This section looks for the pressure at which Ti3V2N5 (R-3m) has a change in volume per atom of -2.970 %. A deviation of 0.200 % is allowed. The calculations use PBEsol in Quantum ESPRESSO 7.5. The set of possible settings is 5, 10, 15 and 20 GPa, and no others can be run.

The first run, at 20 GPa, gives -5.458 %. The first result, taken at the outermost setting, was under the target. The search can only move one way from there, so 15 GPa followed, giving -4.229 %. I drew a straight line through the last two results. It meets the target at about 9.9 GPa. The nearest setting is 10 GPa, which gives -2.907 %. The result matches -2.970 % within the tolerance. So the search stops after three runs.